We sought the share of Ni replaced by Ag at which the lattice parameter c of Mn2Fe3Ni7 (Fmmm) reaches 15.556 Å, within 0.010 Å. The lattice parameter c was calculated with SevenNet-0 in SevenNet. Only 0, 4.76, 7.14 and 14.29 % are available as settings for the runs.

A first calculation at 4.76 % yields 15.404 Å. Since the result is too low, we tried 7.14 % to see the trend. It gives 15.484 Å. The step was in the right direction but too short. A run at 14.29 % gives 15.558 Å. The target was 15.556 Å, and this result is within the tolerance. The search ended after three runs. From interpolation between the runs, we estimate that 15.556 Å is met exactly at about 14.10 %.